At which pressure does the density of Ga3Ag3Sn2 (Pmm2) come to 7.78 g/cm³, within 0.01 g/cm³? Calculations with PBE, performed in VASP 6.6.1, are used to answer this. Calculations are available only at the following settings: 0, 0.5, 1 and 2 GPa.

An initial run is made at 0 GPa and gives 7.64 g/cm³. At this stage the result is too low. It is known that pressure raises the density. The search therefore moves to 0.5 GPa, where the value is 7.71 g/cm³. Drawing a straight line through the two most recent results gives an estimate of about 1.00 GPa. At 1 GPa, the nearest setting available, the value is 7.78 g/cm³. This is within the tolerance of the target, and the search ends.